We determine the thickness of a film with (001) faces at which HfC (rock salt) has a mean nearest-neighbour distance of 2.2572 Å. The tolerance is 0.0010 Å. Calculations use PBEsol as implemented in VASP. Calculations are available only at 4.6, 9.2, 13.8 and 18.4 Å.

Our first run uses 4.6 Å and returns 2.1936 Å. A value that is too low results from the first, extreme setting. Only the settings on one side stay in play. 13.8 Å follows and gives 2.2574 Å. The search is complete after two runs, as this result lies within the tolerance.